Among 8 crystals that contain palladium, the task is to find one with a density of states near the Fermi level of 0.373 states/eV per atom, within 0.006 states/eV per atom. Candidates were run with HSE12s in VASP, one by one. Be aware that the structures were not relaxed with the same method. The relaxation was done earlier with r2SCAN. The mean atomic mass of every candidate is already known and is listed below.

| candidate | structure | mean atomic mass (u) |
|---|---|---|
| Cu5PdSn2 | Pmm2 | 82.7 |
| AuPd | CsCl type | 151.7 |
| MnPd2Sn | Heusler | 96.6 |
| CuPd2Ge | Heusler | 87.3 |
| Al3Pd2 | P-3m1 | 58.8 |
| CuPd2Sn | Heusler | 98.8 |
| CuPd | CsCl type | 85.0 |
| CoNiPdSi6 | P3m1 | 43.6 |

Earlier results for crystals that contain palladium show that those with a higher mean atomic mass mostly have a higher density of states near the Fermi level. This guides the choice of the next candidate.

A first calculation for MnPd2Sn yields a density of states near the Fermi level of 0.293 states/eV per atom. The result lies below the target. We therefore moved to a higher mean atomic mass and tried AuPd (151.7 u), which gives 0.371 states/eV per atom. So this is the crystal we were after, and no further candidates need checking.